The task is to find, among 10 films that contain oxygen, one with a work function of 2.81 eV within 0.10 eV. The work function is calculated with r2SCAN in the unnamed plane-wave code, candidate by candidate.

The table lists the mean nearest-neighbour distance of each candidate as obtained in earlier calculations.

| candidate | crystal structure | film | mean nearest-neighbour distance (Å) |
|---|---|---|---|
| TaNbVWO8(100) | Imm2 | 10.0 Å | 1.908 |
| ZrO(10-10) | P-62m | 16.7 Å | 2.183 |
| Ba2PdO3(100) | – | 10 Å, Ba at the surface | 2.203 |
| IrO2(110) | I4_1/amd | 4.1 Å | 1.917 |
| Ca4P2O(100) | I4/mmm | 6.8 Å | 2.508 |
| VO2(110) | P4_2/mnm | 9.6 Å | 1.847 |
| LaInO(100) | P4/nmm | 8.1 Å | 2.537 |
| TiWO4(010) | Cmmm | 10.3 Å | 1.931 |
| CuO(101) | P4_2/mmc | 12.8 Å | 1.883 |
| Li2VO2F(100) | C2/m | 8.8 Å | 1.915 |

Earlier results show that for films that contain oxygen the mean nearest-neighbour distance and the work function mostly move in opposite directions: a larger mean nearest-neighbour distance, a smaller work function. The choice follows this rule.

1. The first calculation, for Ca4P2O(100), gives 3.07 eV.
2. The result is above the target, so the next candidate has a larger mean nearest-neighbour distance. LaInO(100), at 2.537 Å, gives 2.82 eV.

This is the crystal that was looked for, and the search ends.